Calculations with SevenNet-l3i5 in SevenNet are used to search 10 films that contain indium for a surface energy of 0.752 J/m², within 0.030 J/m². One candidate is calculated at a time.

The candidates and their mean nearest-neighbour distance, as obtained in earlier calculations, are listed in the table below.

```
candidate        crystal structure    film  mean nearest-neighbour distance (Å)
ScInCdO4(11-20)                R3m   3.5 Å                                 2.07
In2Ni(101)                  I4/mcm   4.2 Å                                 2.66
In2SbP(11-20)                 R-3m   8.0 Å                                 2.73
InSb(10-10)               wurtzite  16.2 Å                                 2.86
Ga2InAu2(0001)            P6_3/mmc  12.8 Å                                 2.66
Hf2In2O7(010)                 C2/m   4.5 Å                                 2.00
AlGaInP3(11-20)               P3m1   4.0 Å                                 2.35
In3Sb2As(11-20)               P3m1   9.0 Å                                 2.77
LiInO2(001)               I4_1/amd   7.0 Å                                 2.19
Sc2Al2InN5(100)               C2/m  13.2 Å                                 2.05
```

Among films that contain indium, a larger mean nearest-neighbour distance has in earlier results mostly gone with a lower surface energy. The choice of candidates is guided accordingly. A first calculation, for In3Sb2As(11-20), gives 0.287 J/m². Since the result falls short of the target, the next candidate should have a smaller mean nearest-neighbour distance. This is In2Ni(101) (2.66 Å), which gives 0.558 J/m². To raise the result, the next crystal has a smaller mean nearest-neighbour distance: AlGaInP3(11-20), at 2.35 Å. Its calculation gives 0.561 J/m². The result lies below the target, so LiInO2(001) is taken next because of its smaller mean nearest-neighbour distance of 2.19 Å. It gives 0.748 J/m². The search is therefore complete, with this crystal as the result after four runs.